The question is which of 8 crystals of space group P3m1 that contain oxygen has an effective electron mass of 0.346 mₑ, within 0.030 mₑ. We calculate the effective electron mass one candidate at a time with WC in SIESTA 5.4.2.

For each candidate, the band gap from earlier calculations is listed below.

| candidate | band gap (eV) |
|---|---|
| LaScO3 | 3.5 |
| LuScO3 | 3.6 |
| LaY2ScO6 | 3.5 |
| ScGaO3 | 2.5 |
| LaLuO3 | 4.0 |
| Ba2SrHfTi2O9 | 2.1 |
| LaLu2ScO6 | 3.5 |
| LaScAl2O6 | 3.0 |

Among crystals of space group P3m1 that contain oxygen, those with a larger band gap mostly have a larger effective electron mass as well, judging by earlier results. That shapes which candidate we try. For the first candidate, LaScO3, the effective electron mass is 1.019 mₑ. The result is above target, so a smaller band gap is called for. ScGaO3 has 2.5 eV and comes out at 0.365 mₑ. This one is within tolerance: ScGaO3 comes out at 0.365 mₑ against a target of 0.346 mₑ, found in two runs.